Which of 14 films that contain arsenic has a work function of 4.399 eV, to within 0.050 eV? The work function is calculated with PBE in GPAW, one candidate at a time.

For each candidate the mean nearest-neighbour distance has been calculated before, and the values are listed in the table.

| candidate | crystal structure | film | mean nearest-neighbour distance (Å) |
|---|---|---|---|
| AgAs2(001) | Pnnm | 9.1 Å | 2.5352 |
| Nb2AsP(010) | Imm2 | 5.1 Å | 2.5177 |
| YMnAs2(100) | P4/nmm | 5.8 Å | 2.6191 |
| BaPd2As2(100) | I4/mmm | 4.5 Å | 2.6324 |
| RuOsAs4(110) | P2/m | 10.6 Å | 2.4258 |
| CoNiSi2As2(11-20) | R3m | 4.1 Å | 2.2732 |
| CaV2As2(11-20) | P-3m1 | 7.9 Å | 2.4998 |
| VAs(001) | Pnma | 9.4 Å | 2.4527 |
| Ba2AlAs(010) | Amm2 | 10.2 Å | 3.0077 |
| Ta2AsP(010) | Imm2 | 8.5 Å | 2.5370 |
| Hf3As2S3(10-10) | P-62m | 12.4 Å | 2.4928 |
| LiFeAs(100) | P4/nmm | 3.8 Å | 2.4357 |
| CrAs(010) | Pnma | 5.4 Å | 2.4500 |
| NbAsP(100) | C2/m | 8.0 Å | 2.5708 |

Previous results for films that contain arsenic suggest that a larger mean nearest-neighbour distance generally accompanies a smaller work function. The choice of candidate is guided by this.

We begin with BaPd2As2(100), and its work function is found to be 3.398 eV. That is too low, so we turn to a crystal with a smaller mean nearest-neighbour distance: RuOsAs4(110), whose mean nearest-neighbour distance is 2.4258 Å. It gives 4.839 eV. From a linear estimate, a mean nearest-neighbour distance of about 2.4889 Å should hit the target. Of the remaining crystals, Hf3As2S3(10-10) is closest at 2.4928 Å, and its result is 4.427 eV. This crystal is therefore the one we wanted, found after three runs.